**Selection of a crystal by maximum zone-centre phonon frequency without LO shift from crystals of space group P3m1**

The aim is to find which of 14 crystals of space group P3m1 has a maximum zone-centre phonon frequency without LO shift of 260 cm⁻¹, within 20 cm⁻¹. The maximum zone-centre phonon frequency without LO shift is calculated with PET-OMat-S in UPET, one candidate at a time.

The table lists the known mean atomic mass of every candidate.

| candidate | mean atomic mass (u) |
|---|---|
| Ga4In2As3N3 | 64.61 |
| Hg8SeS7 | 119.26 |
| LaLuO3 | 72.38 |
| Ga2InAsP2 | 65.19 |
| NiCuSn3 | 95.67 |
| FeRhBiAs | 110.66 |
| Ge5Pb3 | 123.09 |
| TiZnN2 | 35.32 |
| Co2Pt2SiGe | 101.46 |
| V2GeSn | 73.31 |
| CuAuBr2 | 105.08 |
| Al4Ni3Cu2Ir | 60.33 |
| Co3Ni4Ge4 | 63.83 |
| Ga4In2Sb3As3 | 91.55 |

The choice is guided by earlier results for crystals of space group P3m1: where the mean atomic mass is higher, the maximum zone-centre phonon frequency without LO shift is mostly lower. First, Ga4In2As3N3 is calculated: 622 cm⁻¹. The value is above the target. A candidate with a higher mean atomic mass, Ge5Pb3 at 123.09 u, gives 231 cm⁻¹. A linear estimate from the last two results gives a mean atomic mass of about 118.75 u. The closest remaining candidate, Hg8SeS7 at 119.26 u, yields 265 cm⁻¹. This lies within tolerance, so this crystal is the one sought.